## ZnHgS2 (P3m1): the strain along [0001] under uniaxial stress required for a given minimum direct gap

What strain along [0001] under uniaxial stress brings the minimum direct gap of ZnHgS2 (P3m1) to 1.26 eV, within 0.01 eV? This was settled by calculations with HSE06@PBE, using GPAW. All structures used here had first been relaxed with PBE. Calculations are restricted to the settings -1.6, -0.8, 0, +0.8 and +1.6 %, and no others can be run.

At 0 %, the first run gave 1.30 eV. Too high a value was obtained, and one run does not show which way to go. A second run at +1.6 % gave 1.22 eV. A straight line through the last two results gives about +0.80 % for the target. The nearest available setting is +0.8 %, which gave 1.26 eV. This lies within the tolerance, and the search was stopped after three runs.